9 crystals that contain tantalum are candidates. Target quasiparticle mass enhancement: 1.16, within 0.01. Each is calculated in turn with PBEsol+DMFT in w2dynamics. Structures were relaxed beforehand with PBEsol. The calculations assume a paramagnet at 600 K.

Earlier calculations give the maximum instantaneous d-shell moment of each candidate:

| candidate | structure | max. instantaneous moment of a d shell (μB) |
|---|---|---|
| TaPdSi | Pnma | 0.8 |
| TaV2 | cubic Laves | 1.9 |
| TaNbVN3 | Amm2 | 1.7 |
| TaFe3 | Cu3Au type | 1.9 |
| ZrTaV4 | Pmma | 1.9 |
| TaMo | CsCl type | 1.7 |
| TaAlCoPt | P4mm | 1.4 |
| TiTaWC3 | Imm2 | 1.5 |
| ZrTaV4 | I2_12_12_1 | 1.9 |

The choice is guided by earlier results for crystals that contain tantalum: where the maximum instantaneous d-shell moment is larger, the quasiparticle mass enhancement is mostly larger.

Beginning with ZrTaV4 (Pmma), the result is 1.20.

To bring the result down, TaNbVN3 was tried, having a smaller maximum instantaneous d-shell moment of 1.7 μB. It gives 1.16.

This is the crystal sought, found after two runs.